**Search among crystals of space group R-3m that contain platinum for a given maximum atomic spin moment**

This search covers 10 crystals of space group R-3m that contain platinum, and the aim is a maximum atomic spin moment of 0.84 μB within 0.09 μB. Candidates are calculated one by one with PBE in SIESTA. The table below lists the density of states near the Fermi level for each candidate, taken from earlier calculations.

| candidate | DOS within 0.2 eV of the Fermi level (states/eV per atom) |
|---|---|
| Co2PtRh | 1.2 |
| CoPt | 1.1 |
| Ni4Pt | 1.7 |
| Fe5Co3Pt2 | 1.2 |
| Mn3Fe5Pt2 | 1.4 |
| NiPt | 1.5 |
| Ni3Pt | 1.6 |
| FeNi4Pt2 | 1.4 |
| Fe5Ni3Pt2 | 1.4 |
| FePt | 0.8 |

Earlier results for crystals of space group R-3m that contain platinum show that those with a higher density of states near the Fermi level mostly have a smaller maximum atomic spin moment, and this guides the choice.

The search opens with FePt, which gives 2.98 μB. Since the result is above the target, the next candidate has a higher density of states near the Fermi level. The choice is Mn3Fe5Pt2 (1.4 states/eV per atom), which gives 2.90 μB. With the result too high, Ni4Pt is chosen for its higher density of states near the Fermi level of 1.7 states/eV per atom. It yields 0.74 μB. From a linear estimate through the last two results, the target lies near a density of states near the Fermi level of 1.7 states/eV per atom. The closest remaining candidate is Ni3Pt, at 1.6 states/eV per atom, which gives 0.73 μB. Moving away from the target, the result for Ni3Pt goes against the rule of thumb, and the density of states near the Fermi level is evidently not all that counts. The search goes on. Since the result is below the target, the next candidate has a lower density of states near the Fermi level. The choice is NiPt (1.5 states/eV per atom), which gives 0.80 μB. Its value matches the target of 0.84 μB within the tolerance, so the search ends here.